The question is which of 10 crystals of three elements has a density of 8.487 g/cm³, to within 0.200 g/cm³. Candidates are calculated one after the other with LDA in Quantum ESPRESSO.

The mean atomic mass is already known for every candidate. The table below lists it.

| candidate | mean atomic mass (u) |
|---|---|
| Al6As5P (P3m1) | 47.3 |
| ZnCdO2 (P3m1) | 52.4 |
| ZnCdO2 (P4/mmm) | 52.4 |
| CoAu6Si (P4/mmm) | 158.6 |
| Na2SeO4 (Fddd) | 27.0 |
| Al3P2N (P3m1) | 26.2 |
| SrTiO3 (I4/mcm) | 36.7 |
| Cu5AgCl6 (P3m1) | 53.2 |
| W2SeS3 (P3m1) | 90.5 |
| MgCdTe2 (P4/mmm) | 98.0 |

Earlier results for crystals of three elements show that a higher mean atomic mass mostly goes with a higher density. This trend guides the choice of candidates. The first candidate is Na2SeO4. Its density comes out as 3.414 g/cm³. The target lies above this value. The next crystal should have a higher mean atomic mass, and W2SeS3, at 90.5 u, is chosen. Its result is 8.487 g/cm³. This crystal is therefore the one sought, and the search ends.